**Matching a wanted minimum optical phonon frequency within crystals of two elements**

There are 10 candidates, all crystals of two elements. The goal is a minimum optical phonon frequency of 168.63 cm⁻¹, with a tolerance of 6.00 cm⁻¹. Calculations use MACE-MPA-0+D3(BJ) in MACE, one crystal at a time. Each candidate's mean atomic mass is listed below. No calculation is needed for it.

```
candidate         mean atomic mass (u)
InTe (P6_3/mmc)                  121.2
SiS2 (CdI2 type)                  30.7
HgSe (P3_221)                    139.8
HfS3 (P2_1/m)                     68.7
NiP2 (C2/c)                       40.2
AuCl (P4_2/ncm)                  116.2
Bi2Te3 (R-3m)                    160.2
MoSe2 (P6_3/mmc)                  84.6
Sn3As4 (P-43m)                    93.7
Sc2S3 (C2/m)                      37.2
```

The choice is guided by earlier results for crystals of two elements. There, a higher mean atomic mass usually means a lower minimum optical phonon frequency.

1. The opening candidate, HfS3, yields 65.46 cm⁻¹.
2. The result falls short of the target. So the search moves to a lower mean atomic mass, picking SiS2 (30.7 u). The result is 230.20 cm⁻¹.
3. The linear estimate calls for a mean atomic mass near 44.9 u. The closest remaining candidate is NiP2, with 40.2 u. The result is 166.13 cm⁻¹.

This crystal meets the target of 168.63 cm⁻¹. The search stops.